We search 11 crystals that contain aluminium for a band gap of 6.94 eV, allowing 0.30 eV either way. One candidate at a time, the band gap is calculated with r2SCAN+D3(BJ) in GPAW 26.7.0. All calculations start from crystal structures relaxed with PBE+D3(BJ). The mean atomic mass of the candidates is already available and is listed here.

```
candidate     structure  mean atomic mass (u)
AlBAs2            P-6m2                 46.91
AlHO2              Pnma                 15.00
AlGaIn4Se3S3         Cm                 74.09
AlHO2              Pnnm                 15.00
AlInPCl             R3m                 52.06
AlAuBr4            Cmmm                 90.59
AlGa3B2N6         P-6m2                 28.48
AlPTe4             I222                 94.73
Al2BiSb            P4mm                 96.18
Al2SeS            P-6m2                 41.25
Al3InB4N8          Pmm2                 21.94
```

When choosing among crystals that contain aluminium, it helps that a higher mean atomic mass has mostly gone with a smaller band gap in earlier results for such crystals. We let this guide the search.

We begin with AlBAs2, which gives 0.00 eV.

The value lies below the target, so we turn to AlHO2 (Pnma), whose mean atomic mass of 15.00 u is lower. It comes out at 6.70 eV.

This crystal matches the target of 6.94 eV, so the search ends after two runs.